## Matching a target effective hole mass within crystals of space group P-3m1

Goal: among 10 crystals of space group P-3m1, find one whose effective hole mass is 1.21 mₑ, allowing 0.02 mₑ either way. We run LDA in GPAW 26.7.0 for one candidate at a time. The crystal structures had been relaxed with PBE+D3(BJ) before these calculations. For each candidate, the minimum direct gap is already known from earlier calculations:

| candidate | minimum direct gap (eV) |
|---|---|
| Mg4H2O5 | 4.331 |
| ZrHf3S8 | 0.751 |
| Y2SeS2 | 1.754 |
| Sc2SeS2 | 1.465 |
| TiSn4S10 | 0.492 |
| ZrSn4S10 | 1.365 |
| HfSn4S10 | 1.447 |
| TiSn2S6 | 0.503 |
| In2SeS | 0.367 |
| Pd3P2S8 | 1.496 |

To choose among the candidates, we lean on earlier results for crystals of space group P-3m1. In those, a larger minimum direct gap mostly came with a larger effective hole mass.

We start with HfSn4S10, which gives 0.92 mₑ.

That is too low. The next candidate, Y2SeS2, has a larger minimum direct gap (1.754 eV) and gives 1.32 mₑ.

A straight line through the last two results puts the target at a minimum direct gap of about 1.670 eV. Of the candidates left, Pd3P2S8 comes nearest (1.496 eV), and it gives 1.20 mₑ.

Pd3P2S8 meets the target with 1.20 mₑ, close enough to 1.21 mₑ. That took three runs.